The following question is considered: at which biaxial strain in the (001) plane is a volume per atom of 11.2 Å³ obtained for YSc7N8 (P2/m), within 0.1 Å³? It is answered by calculations with revPBE in SIESTA. The settings open to calculation are restricted to -4.5, -3, -1.5 and 0 %.

The first run, at 0 %, gives 12.1 Å³.

Because the current result is too high and stretching a crystal usually gives it more volume, the search proceeds to -1.5 %. The value found there is 11.8 Å³.

From a straight line through the two most recent results, the target is expected at about -4.5 %. At -4.5 %, the closest setting available, 11.2 Å³ is obtained.

Since this falls within the tolerance, the search is complete, three runs having been made.